Our task is to find the biaxial strain in the (010) plane at which AlInSbP (Pmm2) has a strain normal to the plane of −0.6 %, within 0.1 %. Calculations with SevenNet-l3i5+D3(BJ), run in SevenNet, will answer it. The choice is restricted to -1.5, -0.75, +0.75 and +1.5 %, since these are the only settings at which a run can be made.

The first run, at +1.5 %, gives −1.2 %. So far the value is too low. Physics gives a clear hint here: a crystal that is stretched in a plane usually gets thinner across it. Following that hint, we move to +0.75 % and obtain −0.6 %. That is close enough to the target of −0.6 %, so we stop.